The question here is at which biaxial strain in the (001) plane the volume per atom of BaYSe2F (P4/mmm) reaches 26.41 Å³, within 0.07 Å³. We answer it with PET-MAD-S 1.6 calculations in UPET. The available settings are limited to -3, -2, -1 and 0 %.

Starting at 0 %, the result is 27.36 Å³. Our current value is too high, and stretching a crystal usually gives it more volume. The search therefore moves to -1 %, which gives 26.87 Å³.

A straight line through the last two runs reaches the target at about -1.9 %. The nearest setting available is -2 %, which gives 26.40 Å³. The result falls within the tolerance, so the search is finished after three runs.